The goal is a formation energy of 0.774 eV/atom, within 0.030 eV/atom, among 10 crystals that contain mercury. We calculate candidates one by one with LAK in VASP.

Previous calculations supply the volume per atom for all candidates. We list them here.

| candidate | structure | volume per atom (Å³) |
|---|---|---|
| CdHg2Se3 | Cmc2_1 | 31.165 |
| Hg2AsCl | P3m1 | 32.603 |
| Ti3Hg | Pm-3n | 18.028 |
| ZrHgN2 | R-3m | 14.151 |
| Hg5SeS4 | I-4m2 | 28.370 |
| CdHg3SeS3 | Amm2 | 28.310 |
| KHgCl3 | cubic perovskite | 30.269 |
| CdHgTeSe | Pmm2 | 34.290 |
| MgHgTeSe | Pmm2 | 32.438 |
| Cr12CdHgGe2 | Fm-3 | 13.153 |

Earlier results for crystals that contain mercury show that those with a larger volume per atom mostly have a lower formation energy. We use this to guide the choice. For CdHgTeSe, the first candidate, we get -0.372 eV/atom. The result is too low. Next comes Ti3Hg, whose volume per atom is smaller at 18.028 Å³, and it yields 0.104 eV/atom. Since the value is too low, we try Cr12CdHgGe2, which has a smaller volume per atom (13.153 Å³). It gives 0.772 eV/atom. The search therefore ends with this crystal as the one we are looking for.